### SiGe9 (R3m): mean nearest-neighbour distance against biaxial strain in the (0001) plane

The biaxial strain in the (0001) plane is sought at which SiGe9 (R3m) has a mean nearest-neighbour distance of 2.3876 Å, with a tolerance of 0.0010 Å. Calculations with LDA in CP2K decide the question. Calculations are available only at the following settings: -1.2, 0, +1.2 and +2.4 %.

Run 1: at 0 %, result 2.4043 Å. The setting −1.2 % is chosen next, since the value so far is too high and stretching a crystal usually moves its atoms apart. The calculation at −1.2 % gives 2.3878 Å. With this result the target of 2.3876 Å is reached within the tolerance, and the search stops.